## Finding the pressure at which ZrHfTi2Si8 (Cm) reaches a wanted volume per atom

This search targets a volume per atom of 14.80 Å³ (within 0.04 Å³) for ZrHfTi2Si8 (Cm), varying the pressure. All runs use PBE in VASP 6.6.1. Runs can be performed at 0, 2, 4, 6 and 8 GPa, but not at any intermediate setting.

Our first run is at 0 GPa and gives 15.48 Å³. Because pressure lowers the volume per atom, a value that is too high points toward 2 GPa. That run gives 15.25 Å³.

Drawing a straight line through the latest two points puts the target near 5.9 GPa. At 6 GPa, the closest setting, the result is 14.83 Å³. That result meets the target of 14.80 Å³ within the tolerance, and we stop after three runs.